For SiO2 (rutile), I searched for the biaxial strain in the (001) plane that brings the maximum zone-centre phonon frequency without LO shift to 896.51 cm⁻¹ ± 2.00 cm⁻¹. All runs used PBEsol in VASP. In this setup, runs are possible only at 0, +0.75, +1.5 and +2.25 %.

Starting point: 0 %, result 925.87 cm⁻¹.

I started at the end of the available range and got a value that was too high. That leaves only the settings on one side, and I continued with +1.5 %, which gave 896.73 cm⁻¹.

The result lies within the tolerance of the target, so no further runs are needed.